For SnS2 (P6_3mc), we search for the pressure that yields a change in volume per atom of -14.3 % within 0.4 %, running rev-vdW-DF2 calculations in Quantum ESPRESSO. Runs are available at 2, 4, 6 and 8 GPa and at no other settings.

The first run, at 6 GPa, gives -12.0 %. This is too high, and a single run does not show which way to go, so a second run follows at 4 GPa. It gives -9.3 %.

The linear estimate from the last two runs points to about 7.7 GPa. We run the nearest available setting, 8 GPa, and obtain -14.3 %. With this result inside the tolerance, the search concludes.